**A search over biaxial strain in the (0001) plane for a chosen band gap of SiO2 (P6_222)**

Calculations with PBEsol in GPAW were used to determine at which biaxial strain in the (0001) plane the band gap of SiO2 (P6_222) came to 5.575 eV, within 0.007 eV. The crystal structures had been relaxed with PBE before these calculations were made. Runs could be performed only at -1.2, 0, +1.2 and +2.4 %.

Starting at 0 %, the first result was 5.705 eV. The value lay above the target, but one run did not indicate the direction of change. A second run at −1.2 % gave 5.719 eV. The result had moved away from the target, and the next run, at +1.2 % on the other side, gave 5.659 eV. Since the last step had not gone far enough, the search continued in the same direction to +2.4 %, which gave 5.579 eV. The search was therefore finished, having reached 5.575 eV within the tolerance.